For Ga2HgSe4 (I-4), the strain along [001] under uniaxial stress is changed until the uniaxial stress comes to 0.22 GPa, within 0.03 GPa. Method: CHGNet 0.3.0+D3(BJ). Program: the chgnet package. Runs are available only at -1.5, -0.75, +0.75 and +1.5 %.

The first run is at -1.5 %. It gives -0.32 GPa. So far the value is too low. The search moves to +0.75 % because more stretching needs more tensile stress. Result: 0.15 GPa. That step was too small. The next run goes further, to +1.5 %. It gives 0.32 GPa. The search ends without a match. +0.75 % and +1.5 % are neighbours, and 0.22 GPa falls between their results. Neither is close enough. Closest: +0.75 % at 0.15 GPa. Linear interpolation puts the target near +1.06 %.

All runs are listed below in the order in which they were made.

```
strain (%),uniaxial stress (GPa)
-1.5,-0.32
0.75,0.15
1.5,0.32
```